Adjusting share of Cl replaced by Br to reach a target band gap in Cs2AgAuCl6 (I4/mmm)

The aim is to find the share of Cl replaced by Br that brings the band gap of Cs2AgAuCl6 (I4/mmm) to 1.30 eV, to within 0.01 eV. Each run is a calculation with HSE06@PBE in GPAW. The calculations start from structures that had already been relaxed with r2SCAN. Calculations are available only at 0, 33.3, 50, 83.3 and 100 %.

A first run at 50 % yields 1.33 eV. The result lies above the target. Since one run cannot show the direction, a second one is made at 0 %. It yields 1.48 eV. The last step went the wrong way, so the next run is at 83.3 %, on the other side. It gives 1.31 eV. The result is within the tolerance, and with that the search is complete after three runs.